At which biaxial strain in the (001) plane does the density of La2Ni5Cu5 (Amm2) reach 8.281 g/cm³, within 0.020 g/cm³? Calculations with PET-OMat-S in UPET 0.3.1 answer this. Only the settings -4.5, -3, -1.5 and 0 % are available for the runs, so the answer has to be one of these.

A first run is made at -4.5 %, and it gives 8.644 g/cm³. It is known that stretching a crystal usually lowers its density. Since the value so far is too high, this points the search toward -3 %, and that setting gives 8.531 g/cm³. The linear estimate from the last two runs is about +0.3 %. The closest setting we can use is 0 %, and there the result is 8.284 g/cm³. This meets the target of 8.281 g/cm³ within the tolerance, and the search ends.